**Searching crystals of space group P4mm for a target density**

Among 14 crystals of space group P4mm, one with a density of 10.615 g/cm³ (tolerance 0.300 g/cm³) is wanted. Candidates are calculated singly with PBEsol in VASP.

The candidates and their known mean atomic masses are listed here.

\begin{tabular}{lr}
\hline
candidate & mean atomic mass (u) \\
\hline
Al2CoRu & 53.5 \\
Al3CuPtIr & 88.6 \\
TiPbSeO2 & 73.2 \\
ZnCo3PdPt3 & 116.7 \\
IrRuSiGe & 98.5 \\
In2BiSb & 140.1 \\
MnCoNi9Pt & 69.8 \\
Ta4SeS & 139.1 \\
CoPtRhRu & 114.5 \\
NaTi2PC & 32.3 \\
Al3CoNiIr & 65.1 \\
SnPbO3 & 74.8 \\
Fe2Pd3Pt3 & 127.0 \\
CdFeNiPb & 108.5 \\
\hline
\end{tabular}

For crystals of space group P4mm, earlier results link a higher mean atomic mass to a higher density in most cases. This trend guides which candidate is tried next. For ZnCo3PdPt3, the first candidate, the calculated density is 14.772 g/cm³. That is too high, so a crystal with a lower mean atomic mass comes next: SnPbO3, with a mean atomic mass of 74.8 u. It gives 9.034 g/cm³. A straight line through the two latest results suggests a mean atomic mass of about 86.3 u. The next run is for Al3CuPtIr, at 88.6 u, and gives 10.867 g/cm³. This crystal matches the target of 10.615 g/cm³, and the search ends after three runs.